## Choice of biaxial strain in the (110) plane for a target volume per atom in SiGeO4 (I-4)

This entry determines, by PBEsol calculations in VASP, the biaxial strain in the (110) plane at which SiGeO4 (I-4) attains a volume per atom of 15.570 Å³ within 0.050 Å³. For this question I am restricted to runs at -2.4, -1.2, 0, +1.2 and +2.4 %.

The first run, at 0 %, gives 15.467 Å³. With the value too low at this point, I use the fact that stretching a crystal usually gives it more volume. Accordingly I run +2.4 % next, which gives 16.015 Å³. The target lies between the results at 0 % and +2.4 %, so I run next at +1.2 %, between the two. It gives 15.740 Å³. I end the search without a match. Between 0 % and +1.2 %, two neighbouring settings, the result passes 15.570 Å³, yet both fall outside the tolerance. Of the two, 0 % comes closest with 15.467 Å³. Interpolating linearly, I place the target at about +0.5 %.